**How the number of layers can bring Ge2CO2 (I-4m2) to a wanted minimum direct gap**

Using VASP 6.6.1 with PBEsol+D3(BJ), runs at several settings were made to find the number of layers at which the minimum direct gap of Ge2CO2 (I-4m2) is 1.52 eV, within 0.01 eV. These calculations start from crystal structures which had been relaxed with r2SCAN+D3(BJ) beforehand. Only the settings 1, 2, 3 and 5 layers were available for the runs.

The first run, at 2 layers, gives 1.60 eV. Because the value is too high and the direction is not yet known, the next run was made at 3 layers, and it gives 1.55 eV. The last step went in the right direction but not far enough, so the next run was made further on at 5 layers, which gives 1.52 eV. That is within the tolerance, so this run concluded the search.